Here the lattice parameter b of Cu5Au5Sn2 (P2) should come out at 4.6547 Å, within 0.0060 Å. The unknown is the pressure. We search for it with HSE06 runs in the unnamed plane-wave code. Only a fixed set of settings is allowed: 0, 2.5, 5, 7.5 and 10 GPa.

We start at 0 GPa. The result is 4.7170 Å. The result so far is too high. Physics gives a guide here: pressure usually shortens the lattice parameters. Following it, we choose 2.5 GPa and obtain 4.6841 Å. A linear estimate from the last two points puts the target near 4.7 GPa. We run at 5 GPa, the closest setting on offer, and get 4.6556 Å. The result falls within the tolerance. No further runs are needed.